For Ba2ZrTiO6 (P4/mmm), the question is which strain along [110] under uniaxial stress brings the density to 5.962 g/cm³, within 0.006 g/cm³. Runs with PBE in VASP settle it. We are restricted to the settings -1.2, 0, +1.2 and +2.4 %, since these are the only ones for which calculations can be run.

The search starts at -1.2 %, where the calculation gives 5.997 g/cm³.

The value so far is too high. Since stretching a crystal usually lowers its density, the next setting lies on the side that corrects this, and it is +1.2 %. It gives 5.922 g/cm³.

Drawing a straight line through the last two results, we expect the target at about -0.1 %. The closest setting we can use is 0 %. It gives 5.960 g/cm³.

That is within the tolerance, and the search stops here.